## Target band gap for In3Se2S (single layer): search over the share of Se replaced by Te

This page records a search for the share of Se replaced by Te that gives In3Se2S (single layer) a band gap of 1.28 eV, within 0.02 eV. All runs were made with PBE in VASP. Runs can be performed at the following settings only: 0, 25, 50, 75 and 100 %.

The search is started at 0 %, where 1.47 eV results. Too high a value was returned by the first run, made at an extreme setting. This left settings on a single side, of which 50 % was taken next. It gave 1.36 eV.

Linear estimation from the last two runs points to about 86 %, so 75 % is used as the nearest setting. This yields 1.28 eV. With this, the target of 1.28 eV is met within the tolerance, and the search is ended.